Which pressure yields a lattice parameter c of 20.15 Å (within 0.03 Å) for MgZnSe2 (R3m)? We answer with PET-OMAD-S calculations in UPET 0.3.1. Runs are possible at 0, 1.5, 3, 4.5 and 6 GPa, and at no other setting.

We start at 1.5 GPa and obtain 19.98 Å. We know that pressure usually shortens the lattice parameters. With the current value too low, this points to 0 GPa, which yields 20.15 Å. That is close enough to the target 20.15 Å, and the search ends. It takes two runs in total.